**Setting the volume per atom of Fe4C (Pm-3m) by strain along [111] under uniaxial stress**

For Fe4C (Pm-3m), which strain along [111] under uniaxial stress gives a volume per atom of 10.704 Å³ within 0.007 Å³? Calculations with SevenNet-l3i5 in SevenNet 0.13.0 answer this. The calculations cover -1.5, 0, +1.5 and +3 %. No other settings are available.

Run 1 at 0 % gives 10.719 Å³. Current result: too high. From physics, stretching a crystal usually gives it more volume. So the search moves to -1.5 %. Result: 10.682 Å³. The search ends without a match. -1.5 % and 0 % are neighbours, and their results bracket 10.704 Å³. Both miss the tolerance. The closest is 0 % at 10.719 Å³. Linear interpolation puts the target near -0.6 %.